We want the biaxial strain in the (001) plane that brings the Fermi velocity of AgSbS2 (Pmmm) to 5.364 ×10⁵ m/s, with a tolerance of 0.020 ×10⁵ m/s. To find it, we run calculations with PBEsol in GPAW at several settings. The available settings are limited to 0, +0.8, +1.6 and +2.4 %.

The first run, at 0 %, gives 5.482 ×10⁵ m/s. We began at one end of the range and got a value above the target. The search can only continue in one direction now. Trying +1.6 % gives 5.240 ×10⁵ m/s.

Using a linear estimate through the last two points gives about +0.78 %. The nearest setting is +0.8 %, and there the value is 5.360 ×10⁵ m/s. This is within the tolerance, so the search ends here.